A search of crystals with the zinc-blende structure by maximum zone-centre phonon frequency without LO shift

The goal is to find which of 8 crystals with the zinc-blende structure has a maximum zone-centre phonon frequency without LO shift of 304 cm⁻¹, within 5 cm⁻¹. The maximum zone-centre phonon frequency without LO shift is calculated with PBE+D3 in SIESTA, one candidate at a time.

The table below lists the mean nearest-neighbour distance of each candidate. These values come from earlier calculations.

```json
[
  {"candidate": "GaAs", "mean nearest-neighbour distance (Å)": 2.492},
  {"candidate": "ZnS", "mean nearest-neighbour distance (Å)": 2.325},
  {"candidate": "CdS", "mean nearest-neighbour distance (Å)": 2.527},
  {"candidate": "GaP", "mean nearest-neighbour distance (Å)": 2.382},
  {"candidate": "GaSb", "mean nearest-neighbour distance (Å)": 2.686},
  {"candidate": "MgS", "mean nearest-neighbour distance (Å)": 2.465},
  {"candidate": "ZnO", "mean nearest-neighbour distance (Å)": 1.991},
  {"candidate": "HgSe", "mean nearest-neighbour distance (Å)": 2.681}
]
```

Earlier results for crystals with the zinc-blende structure show a trend. Those with a larger mean nearest-neighbour distance mostly have a lower maximum zone-centre phonon frequency without LO shift. We use this to guide the choice.

For the first run, I chose GaSb. Its calculated maximum zone-centre phonon frequency without LO shift is 221 cm⁻¹. The value lies below the target. A crystal with a smaller mean nearest-neighbour distance is therefore next. This is GaAs, at 2.492 Å. The result is 263 cm⁻¹. The last two results define a straight line. On this line, the target lies at a mean nearest-neighbour distance of about 2.303 Å. The next candidate is ZnS, with 2.325 Å. It gives 302 cm⁻¹. The target of 304 cm⁻¹ is met within the tolerance. The search over crystals took three runs.